The task was to find which of 12 films with (110) faces that contain antimony had a surface energy of 0.31 J/m², within 0.06 J/m². The surface energy was calculated with PET-OMat-S in UPET for one candidate at a time.

The mean nearest-neighbour distance of each candidate was already known from earlier calculations and is listed below.

```
candidate,crystal structure,film,mean nearest-neighbour distance (Å)
InSb(110),zinc blende,9.4 Å,2.86
LiMgSb(110),half-Heusler,20.1 Å,2.73
Ni3Sn2Sb2(110),C2/m,11.4 Å,2.55
FeSb2(110),Pnnm,8.6 Å,2.56
Ti3Sn2Sb2(110),C2/m,8.0 Å,2.78
GaSb(110),zinc blende,4.3 Å,2.64
TaFeSb(110),half-Heusler,4.2 Å,2.40
MgCuSb(110),half-Heusler,4.4 Å,2.57
IrSbS(110),Pmn2_1,12.1 Å,2.44
TaCoSb(110),half-Heusler,8.4 Å,2.49
AlNi2Sb(110),Pmm2,4.8 Å,2.46
TiCoSb(110),half-Heusler,6.2 Å,2.46
```

Among films with (110) faces that contain antimony, earlier results indicated that the surface energy was mostly lower where the mean nearest-neighbour distance was larger. The search was guided by this. The first candidate was TiCoSb(110), whose surface energy came out at 1.73 J/m². Since the value was too high, the next candidate had a larger mean nearest-neighbour distance. This was InSb(110), with a mean nearest-neighbour distance of 2.86 Å, and it gave 0.35 J/m². With this result close enough to 0.31 J/m², the search among the crystals was complete.